Selecting from crystals of space group P4mm by transverse speed of sound

This entry records a search among 13 crystals of space group P4mm for one with a transverse speed of sound of 2.51 km/s, within 0.08 km/s. Candidates are calculated one after another with SevenNet-l3i5, using SevenNet 0.13.0.

The table below gives the known mean atomic mass of every candidate.

| candidate | mean atomic mass (u) |
|---|---|
| SmB5C | 31 |
| AlAgPtIr | 131 |
| CaTaNO2 | 53 |
| Pd6Si5Ge | 71 |
| TiSnPb2O6 | 68 |
| Mg2MnZnO4 | 29 |
| Sr2ZrHfO6 | 54 |
| WTeO6 | 51 |
| NiCuIrRu | 104 |
| FeCoPt6 | 161 |
| SrTaNO2 | 63 |
| CoNiPtRu3 | 103 |
| BaTaNO2 | 73 |

For crystals of space group P4mm, previous results suggest that the transverse speed of sound is mostly lower when the mean atomic mass is higher, and the candidates are chosen with this in mind.

1. The first calculation, for BaTaNO2, gives a transverse speed of sound of 3.09 km/s.
2. Since this lies above the target, the next candidate is NiCuIrRu, with a higher mean atomic mass of 104 u. It gives 2.48 km/s.

With this result the crystal sought has been found, and the search ends.